**Finding the share of Sb replaced by As at which Al5Ga3Sb8 (Cm) reaches a target Young's modulus**

We want a Young's modulus of 87 GPa for Al5Ga3Sb8 (Cm), within 1 GPa. The setting to change is the share of Sb replaced by As. All runs are PET-OMat-S+D3(BJ) calculations in UPET 0.3.1. Only a fixed set of settings can be used. These are 0, 12.5, 62.5 and 75 %.

At 0 %, the first run gives 73 GPa.

The first run already sat at an end of the range and came out too low. So the search can only move in one direction. We try 62.5 % next. It gives 87 GPa. The value matches 87 GPa within the tolerance, and no further run is needed.